# Which of the crystals that contain tungsten has the wanted formation energy

This search covers 14 crystals that contain tungsten. The target is a formation energy of -0.675 eV/atom, within 0.090 eV/atom, and each candidate gets its own r2SCAN run in VASP. Earlier calculations give the volume per atom of each candidate. They are listed below.

| candidate | structure | volume per atom (Å³) |
|---|---|---|
| AgW | Cmmm | 16.551 |
| TaW2N3 | P-6m2 | 10.437 |
| Ag3W5 | C2/m | 16.350 |
| TaVW2 | Pmmm | 15.775 |
| Zr2TaAlW4 | P4/mmm | 17.444 |
| Ir3WO8 | Immm | 11.006 |
| TiW7 | P2/m | 15.925 |
| WMoSiN | Pmm2 | 12.813 |
| RbKWCl6 | F-43m | 26.664 |
| Hf2WMoSi8 | Cmm2 | 14.693 |
| Sr2MnWO6 | Fm-3m | 13.041 |
| VWCO | R3m | 10.322 |
| HfWMo2N4 | P3m1 | 10.434 |
| TaRu3W4 | P4/mmm | 15.378 |

Among crystals that contain tungsten, volume per atom and formation energy mostly rise together: a larger volume per atom tends to mean a higher formation energy. This guides our choice.

1. We start with TaW2N3, which gives -0.536 eV/atom.
2. The value is above the target. We move to a smaller volume per atom and try VWCO (10.322 Å³), which gives -0.773 eV/atom.
3. Since the result is too low, the next candidate has a larger volume per atom: HfWMo2N4, at 10.434 Å³, giving -0.695 eV/atom.

That is the crystal we were after. The search ends.